From a set of 12 crystals of space group C2/m, a crystal with a refractive index of 2.376 (tolerance 0.030) is sought. The calculations are carried out with PBEsol in VASP 6.6.1, for one candidate at a time.

The following table lists the minimum direct gap of the candidates, taken from previous calculations.

```
candidate   minimum direct gap (eV)
V2ZnO6                         2.20
YAl2Cu3O6                      2.01
LiGaSiO4                       3.54
Zr2HfTiO8                      2.48
Sc2Ge2O7                       4.40
Sc2AlIn3N6                     2.08
Sr4SnPbO8                      2.15
ScGa2Cu3O6                     1.46
Ba2LaTaO6                      3.76
Mg5ZnS6                        2.15
Zn3CdF8                        2.98
Mg2TiGeO6                      2.42
```

For crystals of space group C2/m, previous results show a tendency for the refractive index to be lower where the minimum direct gap is larger. This is used to guide the search.

The search begins with Zn3CdF8, for which the calculated refractive index is 1.613. With the value too low, ScGa2Cu3O6 is chosen next for its smaller minimum direct gap of 1.46 eV. The calculation returns 2.460. That is too high, so the next candidate has a larger minimum direct gap: YAl2Cu3O6, at 2.01 eV. It gives 2.371. The result is within the tolerance, and the search ends with this crystal.